**A crystal with a target ionisation energy from a set of films that contain zinc**

We screen 11 films that contain zinc for an ionisation energy of 5.968 eV, within 0.060 eV, calculating one candidate after another with HSE06@PBE in GPAW 26.7.0. All structures had been relaxed with PBEsol before these calculations.

The table lists the band gap of the candidates, taken from earlier calculations.

| candidate | crystal structure | film | band gap (eV) |
|---|---|---|---|
| MgZn2CdO4(010) | Cm | 6.7 Å | 3.018 |
| Zn2HgSe3(100) | Imm2 | 6.1 Å | 2.337 |
| ZnSiS3(010) | Cc | 16.7 Å | 2.752 |
| ZnF2(001) | – | 8 Å, Zn at the surface | 5.987 |
| SrZnNF(100) | P4/nmm | 7.3 Å | 2.103 |
| ZnSnP2(110) | I-42d | 4.0 Å | 1.839 |
| MgZnHgTe3(11-20) | P3m1 | 6.7 Å | 2.255 |
| MgZnTe2(11-20) | P3m1 | 11.0 Å | 2.911 |
| Mg3ZnSn2O6(100) | – | 13 Å, Sn at the surface | 2.391 |
| Zn5Se3O2(110) | – | 10 Å, O at the surface | 1.371 |
| ZnCd2Te3(110) | Cmc2_1 | 4.4 Å | 3.175 |

Earlier results for films that contain zinc show that those with a larger band gap mostly have a higher ionisation energy, which guides the choice.

1. The ionisation energy of ZnF2(001), the first candidate, comes out as 9.544 eV.
2. The result is too high. Next is MgZnHgTe3(11-20), whose band gap is smaller (2.255 eV), giving 5.699 eV.
3. By a straight line through the two latest results, the target lies near a band gap of 2.516 eV. Mg3ZnSn2O6(100), at 2.391 eV, is nearest and gives 5.547 eV.
4. With Mg3ZnSn2O6(100), the result moved away from the target despite its band gap. The band gap is thus only a partial guide, and the search proceeds. Since the value falls short of the target, MgZnTe2(11-20) follows, with a larger band gap (2.911 eV) and a result of 5.990 eV.

The result meets the target of 5.968 eV within tolerance, and the search ends with this crystal after four runs.